### Tuning the in-plane stress of Al2NiRu (P4/mmm) by biaxial strain in the (001) plane

My aim in this section is to find the biaxial strain in the (001) plane at which Al2NiRu (P4/mmm) attains an in-plane stress of -7.814 GPa, to within 1.000 GPa. The calculations were done with PBE, using SIESTA. Calculations are available only at the following settings: -3, -1.5, +1.5 and +3 %.

I started the search at +3 %, where the value comes out as 8.936 GPa. It is known that more stretching needs more tensile stress. With the current value too high, this points me towards +1.5 %, where the result is 4.590 GPa. The straight line through the previous two results meets the target near -2.8 %. I chose -3 % as the closest setting and obtained -10.062 GPa. The target thus lies between the results at -3 % and +1.5 %, so I tried -1.5 %, which lies between them. It gives -4.983 GPa. No setting meets the tolerance. The target of -7.814 GPa lies between the results for -3 % and -1.5 %, two neighbouring settings, but neither comes close enough. The nearer of the two is -3 %, with -10.062 GPa, and a straight line between the two results reaches the target at about -2.3 %.